Search over pressure for a wanted band gap of SrTiO3 (cubic perovskite)

It was to be found at which pressure the band gap of SrTiO3 (cubic perovskite) comes to 1.932 eV, within 0.008 eV. For this, calculations were run with rev-vdW-DF2 in CP2K 2026.2. The settings at which runs are possible are limited to 0, 5, 10 and 20 GPa.

The first run, at 0 GPa, gave 1.778 eV. Since the first run already used an extreme setting and its value came out too low, the search could only continue in one direction. The next run was made at 10 GPa, which gave 1.867 eV.

A straight line through the last two results gives about 17.3 GPa for the target. The nearest available setting is 20 GPa, which gave 1.937 eV. The tolerance is met by this value, so the search was concluded.